We search 10 crystals that contain aluminium for one with a formation energy of -0.167 eV/atom within 0.020 eV/atom, calculating the formation energy with LDA in CP2K 2026.2 for one candidate at a time. We collect the mean nearest-neighbour distance of the candidates, taken from earlier calculations, in the following table.

| candidate | structure | mean nearest-neighbour distance (Å) |
|---|---|---|
| AlIn3P4 | Pmmm | 2.667 |
| Al2SbP | P4/mmm | 2.676 |
| AlBP2 | P3m1 | 2.066 |
| Al2AsP | P3m1 | 2.377 |
| Al3Ga5As5N3 | P3m1 | 2.148 |
| AlGa3InAs3P2 | Cm | 2.393 |
| Al3GaTeSeS2 | P1 | 2.349 |
| Al3GaIn2N6 | Cm | 1.922 |
| Al4As3P | Pm | 2.404 |
| AlGaIn4As2P4 | C222 | 2.467 |

In earlier results for crystals that contain aluminium, the formation energy is mostly higher where the mean nearest-neighbour distance is larger. This guides which candidate we examine next.

1. We start with Al3GaTeSeS2, whose formation energy comes out at -0.640 eV/atom.
2. To bring the value up, we select AlIn3P4, whose mean nearest-neighbour distance of 2.667 Å is larger, and obtain 0.102 eV/atom.
3. The last two results place the target at a mean nearest-neighbour distance of about 2.552 Å on a straight line. Nearest among the remaining crystals is AlGaIn4As2P4 (2.467 Å), which gave -0.289 eV/atom.

Search terminated without result. From the results so far and the search rule, the sought crystal should have a mean nearest-neighbour distance between 2.467 Å and 2.667 Å. None of the untried candidates falls in this interval. Closest value obtained: -0.289 eV/atom, for AlGaIn4As2P4.